## Finding a crystal with a given band gap among crystals of 5 elements

Target band gap 2.6 eV, tolerance 0.1 eV, among 9 crystals of 5 elements. Calculations one candidate at a time, optB86b-vdW in VASP.

Known formation energy per candidate, taken from previous calculations:

```
candidate,formation energy (eV/atom)
Zn3PbTeSe2S (Pm),-0.5012
ReWMo2P4I4 (Pm),-0.0673
Al2Ga2Sb2PN (P2),-0.1720
Zn2AlAgSe2S2 (Fmm2),-0.7453
Zn3HgTeSe2S (Pm),-0.4716
AlGaInBiSb4 (I-4),0.0568
MgZn3TeSe2S (Pm),-0.7430
Zn3GeTeSe2S (Pm),-0.4726
TiSi2GeN4O2 (P1),-1.4793
```

For crystals of 5 elements, formation energy and band gap have mostly moved in opposite directions in earlier results: a higher formation energy, a smaller band gap. Candidates are picked accordingly.

Starting with Al2Ga2Sb2PN, the band gap comes out as 0.0 eV. A lower formation energy should raise the result. Candidate Zn2AlAgSe2S2 (-0.7453 eV/atom) gives 1.4 eV. Being below the target, this result points to a crystal with a lower formation energy. TiSi2GeN4O2, whose formation energy is -1.4793 eV/atom, gives 2.6 eV. The target was 2.6 eV, and this crystal meets it. Search stopped after three runs.